The question for ZrTi3O8 (P2) is at which strain along [001] under uniaxial stress its band gap reaches 4.16 eV, within 0.01 eV. I am answering it with HSE03 calculations in the unnamed plane-wave code. I did not relax the structures in this step. They come from an earlier relaxation with r2SCAN. For this question I am limited to the settings -1.6, -0.8, 0, +0.8 and +1.6 %, and I cannot place runs between them.

I started at 0 %, which gives 4.12 eV. The result lies below the target. To find out which way to go, I added a run at +1.6 %, with a result of 4.02 eV. Fitting a line to the last two runs puts the target at about -0.64 %, so I went to -0.8 % as the nearest setting. It gives 4.16 eV. The run at -0.8 % gives 4.16 eV, which meets the target. I needed three runs.